There are 9 crystals of space group R-3m that contain tellurium to choose from. The aim is a formation energy of −0.1539 eV/atom, within 0.0100 eV/atom. Candidates are calculated one after the other with PBE in GPAW. Each candidate's volume per atom is available from earlier calculations. These values appear in the table that follows.

| candidate | volume per atom (Å³) |
|---|---|
| Pb2TeS | 30.845 |
| TlBiTe2 | 36.015 |
| LiGaTe2 | 24.972 |
| Ge2TeSe | 24.707 |
| Sn2TeSe | 30.085 |
| CuAuTe2 | 22.594 |
| Pb2TeSe | 32.440 |
| AlCuTe2 | 22.706 |
| ZnCdTe2 | 26.119 |

Among crystals of space group R-3m that contain tellurium, a larger volume per atom mostly goes with a lower formation energy. We use this to guide the search.

We begin with Sn2TeSe. The result is −0.3475 eV/atom. The result lies below the target. We therefore turn to a crystal with a smaller volume per atom: LiGaTe2, at 24.972 Å³. Its value is −0.4500 eV/atom. Against expectation, LiGaTe2 moved away from the target. The volume per atom is a useful guide, but not a complete one. We proceed. As the result is below the target, the next candidate should have a smaller volume per atom. CuAuTe2, at 22.594 Å³, comes out at −0.0008 eV/atom. The last two results define a straight line. It reaches the target at a volume per atom of about 23.404 Å³. Among those left, AlCuTe2 is closest, at 22.706 Å³, and gives −0.1475 eV/atom. The result matches the target of −0.1539 eV/atom. This crystal is the one sought.